Which of the crystals that contain oxygen has the effective electron mass we want?

I look among 12 crystals that contain oxygen for one with an effective electron mass of 0.71 mₑ, within 0.06 mₑ. Each candidate is calculated separately with vdW-DF in SIESTA. I took crystal structures that had already been relaxed with r2SCAN.

Here is the band gap of each candidate, as known from previous calculations.

| candidate | band gap (eV) |
|---|---|
| Li2GaInO4 (C2/m) | 3.09 |
| Sc3GaO6 (R3) | 4.34 |
| GaInAg2O4 (C2/m) | 0.60 |
| KCdGeO3F (P-6m2) | 1.07 |
| ZrHfO4 (R-3m) | 3.48 |
| KBaGeO3F (P-6m2) | 2.96 |
| ScInO3 (R32) | 3.11 |
| AlInO3 (R32) | 2.75 |
| LaScAl2O6 (Imm2) | 3.69 |
| ScInO3 (R3c) | 3.00 |
| HfSiO4 (R-3m) | 1.83 |
| GaInCu2O4 (C2/m) | 0.69 |

I choose the candidates using a trend from earlier results: among crystals that contain oxygen, the effective electron mass is mostly larger where the band gap is larger.

For LaScAl2O6, the first candidate, I get an effective electron mass of 1.75 mₑ. The result is above the target. I therefore choose KCdGeO3F, with a smaller band gap of 1.07 eV, and get 0.31 mₑ. By a straight line through the two latest results, the target should lie at a band gap near 1.80 eV. The remaining crystal closest to this is HfSiO4 (1.83 eV). Its result is 0.88 mₑ. After three runs, I have not found the crystal I am looking for. The results so far and the rule that guided the search put its band gap between 1.07 eV and 1.83 eV, but none of the candidates I have not yet tried falls in that range. The closest result was for HfSiO4, at 0.88 mₑ.